This section searches for the biaxial strain in the (11-20) plane that gives Sn (P6_3/mmc) a density of 5.844 g/cm³, with a tolerance of 0.010 g/cm³. All runs use PBEsol, as implemented in GPAW 26.7.0. Calculations are available only at -3, -2, -1 and 0 %.

At 0 %, the first run yields 5.695 g/cm³. It is known that stretching a crystal usually lowers its density. With the value so far too low, the search moves to −1 %, which yields 5.770 g/cm³.

The last two runs, joined by a straight line, point to about −2.0 %. At −2 %, the nearest available setting, the result is 5.843 g/cm³. The target value 5.844 g/cm³ is reached within the tolerance, which ends the search.